The target is a minimum direct gap of 2.7 eV, within 0.1 eV, and the candidates are 14 crystals that contain niobium. Calculations with PBE+D3(BJ) in the unnamed code are run for one candidate after another.

Previous calculations have determined the mean nearest-neighbour distance of each candidate. These values are collected in the table below.

```
candidate          mean nearest-neighbour distance (Å)
Ba2ScNbO6 (Fm-3m)                                 2.20
NbBiC2 (P6_3mc)                                   2.12
NbSbC2 (R3m)                                      2.09
KNbO3 (P4mm)                                      2.10
Li2Nb4O11 (C2/m)                                  1.84
NbReMoS6 (Cm)                                     2.40
NbCl5 (I4/m)                                      2.35
NbSbS4 (I-4)                                      2.34
ScNbCl8 (P2)                                      2.35
NbCl5 (P2_1/c)                                    2.29
Nb2O5 (P2_1/m)                                    1.84
NbInS4 (I-4)                                      2.32
Nb2SeS3Br4 (Cm)                                   2.43
NbF5 (I4/m)                                       1.90
```

Earlier results for crystals that contain niobium show that those with a larger mean nearest-neighbour distance mostly have a smaller minimum direct gap. The next candidate is chosen with this in mind.

Starting with NbInS4, the calculated minimum direct gap is 1.2 eV.

The result is below the target. The search therefore moves to a crystal with a smaller mean nearest-neighbour distance, KNbO3 (2.10 Å), which gives 2.5 eV.

The last two results, joined by a straight line, meet the target at a mean nearest-neighbour distance of about 2.07 Å. Of the remaining crystals, NbSbC2 (2.09 Å) is closest. It gives 1.2 eV.

The calculation for NbSbC2 did not follow the rule of thumb and moved away from the target. This means the mean nearest-neighbour distance does not account for everything, and further candidates are tried. Since the value is too low, a candidate with a smaller mean nearest-neighbour distance is chosen next. This is Li2Nb4O11, whose mean nearest-neighbour distance is 1.84 Å, and its result is 2.7 eV.

This value matches 2.7 eV within the tolerance, so this crystal is the one that was looked for.